# Searching films with (100) faces for a chosen ionisation energy

This part looks for a crystal among 11 films with (100) faces whose ionisation energy is 5.783 eV, with a tolerance of 0.100 eV. Candidates are calculated one after the other with optB88-vdW, using CP2K 2026.2. Before these calculations, the crystal structures were relaxed with PBE, which is another method. From previous calculations, the band gap is known for all of the candidates. These values are collected in the table.

```
candidate         crystal structure                    film  band gap (eV)
Cd4PbSe5(100)                  Imm2                   4.4 Å            2.0
ZnGeN2(100)                  Pna2_1                   5.5 Å            1.5
Cd2SnF6(100)                 I4/mmm                   4.0 Å            1.9
Sr2ZnCdP2F2(100)                  –  8 Å, Cd at the surface            0.4
SrZnPF(100)                       –  8 Å, Zn at the surface            1.2
ZrHfO4(100)                   I-4m2                   6.0 Å            3.7
Sr2MgZnP2F2(100)                  –  8 Å, Mg at the surface            0.7
SiGe4(100)                     C2/m        17.4 Å, H-capped            0.6
ZnAg2SiSe4(100)                 I-4                   6.0 Å            1.5
Pt3Ge2(100)                    Cmcm                   3.5 Å            0.2
Na6PbO5(100)                   I4mm                  11.7 Å            0.2
```

Among films with (100) faces, a larger band gap has mostly been found together with a higher ionisation energy in earlier results, so this helped decide which candidate to try next.

For the first candidate, ZrHfO4(100), the calculated ionisation energy is 6.709 eV. The value is too high. The next choice is therefore Cd4PbSe5(100), which has a smaller band gap of 2.0 eV, and its result is 5.790 eV. This is within the tolerance of the target, so this crystal is the one that was looked for.